The aim was to find the pressure at which the lattice parameter c of GaCdCuO3 (P3m1) reached 8.0364 Å, within 0.0100 Å. Calculations with PBEsol in VASP were used to answer this. Runs were possible only at the following settings: 0, 4, 8 and 12 GPa.

The first run, at 0 GPa, gave 8.2006 Å. Because pressure usually shortens the lattice parameters, a result that was too high indicated which side to search next. The workflow ran 4 GPa and obtained 8.1241 Å. A linear estimate from the last two runs put the target at about 8.6 GPa, so the next run was made at the nearest available setting, 8 GPa. It gave 8.0589 Å. The previous step moved in the right direction without reaching the target, so the search continued at 12 GPa, which gave 8.0021 Å. The target of 8.0364 Å fell between the results of 8 GPa and 12 GPa, two neighbouring settings, and neither result was within the tolerance. The search therefore ended without a match. Of the two, 8 GPa came closest, with 8.0589 Å. Interpolating linearly between the two results gave an estimate of about 9.6 GPa for the target.